For HfSn2S6 (C2/m), a density of 5.32 g/cm³ is targeted, with a tolerance of 0.03 g/cm³. The pressure is varied, and each setting is calculated with PBE+D3(BJ) in GPAW. The search is restricted to 0, 1.5, 3, 4.5 and 6 GPa, since runs are possible at these settings alone.

The initial setting is 0 GPa. It gives 5.01 g/cm³. The value obtained so far was too low. It is known that pressure raises the density. The next run therefore used 3 GPa, on the side this points to. It gave 5.39 g/cm³. The runs at 0 GPa and 3 GPa enclose the target. The intermediate setting 1.5 GPa gives 5.23 g/cm³. Between the neighbouring settings 1.5 GPa and 3 GPa, the result passes the target of 5.32 g/cm³. Neither of the two results is close enough to count. The closest is the one for 3 GPa, at 5.39 g/cm³. The target would be reached at about 2.3 GPa if the result varied linearly between them.